**Dependence of the density of AuPd5Sn2 (Amm2) on the pressure**

This section determines the pressure that brings the density of AuPd5Sn2 (Amm2) to 12.971 g/cm³, to within 0.040 g/cm³, using PBEsol as implemented in GPAW. Calculations are available only at the settings 0, 4, 8 and 12 GPa.

At 0 GPa, the first calculation yields 12.454 g/cm³.

It is established that pressure raises the density. Since the value so far is too low, the search moved to 8 GPa, where the calculation gave 12.982 g/cm³. The target is met at 8 GPa, where the calculation gives 12.982 g/cm³. This took two runs.